The longitudinal speed of sound of crystals that contain copper and the choice of one crystal to match a target

We searched among 13 crystals that contain copper for one with a longitudinal speed of sound of 5.9 km/s, within 0.1 km/s, calculating the longitudinal speed of sound of one candidate at a time with MACE-MPA-0 in MACE 0.3.16. For every candidate, the mean atomic mass had been known beforehand. The table below gave it.

\begin{tabular}{lrr}
\hline
candidate & structure & mean atomic mass (u) \\
\hline
Ta4Co7Cu & C2/m & 100.0 \\
InCuPt2 & P4/mmm & 142.1 \\
AlCuRh & P3m1 & 64.5 \\
ZnCu2PbTe4 & Aem2 & 113.8 \\
ScAlCu2O4 & P2/m & 32.9 \\
Ba2LaCu2BiO7 & Pmm2 & 66.3 \\
Ti3Al2Cu2 & I4mm & 46.4 \\
Cr6Cu2CN & Fm-3m & 46.5 \\
CdCu5O6 & Cm & 43.8 \\
Co3Cu & Pmmm & 60.1 \\
MnCuS2 & R-3m & 45.7 \\
In2Ni3Cu & P-6m2 & 78.2 \\
MgZn2CuO4 & Pm & 35.3 \\
\hline
\end{tabular}

For crystals that contain copper, earlier results indicated that a higher mean atomic mass mostly went with a lower longitudinal speed of sound. We used this to choose among the candidates. The search started with MnCuS2. Its longitudinal speed of sound was 4.8 km/s. Since the value was below the target, the search moved to a lower mean atomic mass with ScAlCu2O4, at 32.9 u, which gave 6.9 km/s. Treating the last two results as lying on a straight line suggested a mean atomic mass of about 39.0 u, so MgZn2CuO4, with 35.3 u, was calculated next, yielding 5.9 km/s. With the value inside the tolerance around the target of 5.9 km/s, this crystal was the answer, found after three runs.